# Target substitution energy in antimony-doped crystals

Search among 12 antimony-doped crystals for a substitution energy of 6.98 eV (tolerance 0.20 eV). Each candidate run separately, r2SCAN in the unnamed plane-wave code.

Known values of change in volume per atom from previous calculations, per candidate:

| candidate | crystal structure | defect | change in volume (%) |
|---|---|---|---|
| SnO2 | Pbcn | Sb-doped, cell of 24 atoms | 1.74 |
| AuSn4 | C2/c | Sb-doped, cell of 30 atoms | 0.20 |
| MgZnSi2O6 | R3 | Sb-doped, cell of 40 atoms | 4.57 |
| SrGa2Te2Se2 | Cccm | Sb-doped, cell of 28 atoms | 1.01 |
| MgSiN2 | Pna2_1 | Sb-doped, cell of 32 atoms | 3.70 |
| HfSiC2 | P6_3mc | Sb-doped, +0.8% biaxial strain in the (0001) plane, cell of 32 atoms | 1.39 |
| Zn2CdHgS4 | P3m1 | Sb-doped, cell of 32 atoms | 3.41 |
| NbReSi | P-62m | Sb-doped, cell of 27 atoms | 3.46 |
| BaSr2Ti3O9 | P-3m1 | Sb-doped, cell of 45 atoms | 1.22 |
| Nb4As3P | Cm | Sb-doped, cell of 48 atoms | 1.34 |
| MgHgTeSe | R3m | Sb-doped, cell of 28 atoms | 1.08 |
| Cu2AgPS4 | Pmn2_1 | Sb-doped, cell of 32 atoms | 2.81 |

The choice of candidates relies on earlier results for antimony-doped crystals, in which a larger change in volume per atom has mostly come with a higher substitution energy. The first candidate, Sb-doped BaSr2Ti3O9, gives 6.24 eV. To bring the result up, Sb-doped SnO2 is calculated next, with a larger change in volume per atom of 1.74 %. It gives 1.85 eV. Against the heuristic: Sb-doped SnO2 is further from the target. Change in volume per atom is not all that counts. Continuing. To bring the result up, Sb-doped MgZnSi2O6 is calculated next, with a larger change in volume per atom of 4.57 %. It gives 7.08 eV. This crystal fits. No further candidates checked.